We look among 9 films that contain iridium for a surface energy of 1.461 J/m², within 0.050 J/m². The surface energy is computed for a single candidate at a time, using PBEsol in Quantum ESPRESSO. For each candidate, the mean nearest-neighbour distance comes from earlier calculations. They are listed here.

<table>
<tr><th>candidate</th><th>crystal structure</th><th>film</th><th>mean nearest-neighbour distance (Å)</th></tr>
<tr><td>IrRu(11-20)</td><td>WC type</td><td>9.5 Å</td><td>2.584</td></tr>
<tr><td>Co2PtIr(100)</td><td>I-4m2</td><td>5.5 Å</td><td>2.531</td></tr>
<tr><td>Co2AgIr(110)</td><td>Pmmm</td><td>6.4 Å</td><td>2.505</td></tr>
<tr><td>IrSi2(111)</td><td>fluorite</td><td>9.8 Å</td><td>2.428</td></tr>
<tr><td>Al5Ni2IrRu2(110)</td><td>P4mm</td><td>6.3 Å</td><td>2.491</td></tr>
<tr><td>LaIr2Si2(100)</td><td>P4/nmm</td><td>6.3 Å</td><td>2.517</td></tr>
<tr><td>PtIrSiGe(100)</td><td>Pmn2_1</td><td>7.2 Å</td><td>2.374</td></tr>
<tr><td>IrO2(001)</td><td>I4_1/amd</td><td>4.8 Å</td><td>1.958</td></tr>
<tr><td>Pd2RhIr(010)</td><td>C2/m</td><td>6.8 Å</td><td>2.601</td></tr>
</table>

Earlier results for films that contain iridium show a pattern. Those with a larger mean nearest-neighbour distance mostly have a higher surface energy. This guides the choice of the next candidate.

1. The search begins with PtIrSiGe(100). The calculation gives 1.927 J/m².
2. The result is above the target. We turn to a crystal with a smaller mean nearest-neighbour distance: IrO2(001), at 1.958 Å. Its result is 1.462 J/m².

This crystal is the one that was sought, and the search stops.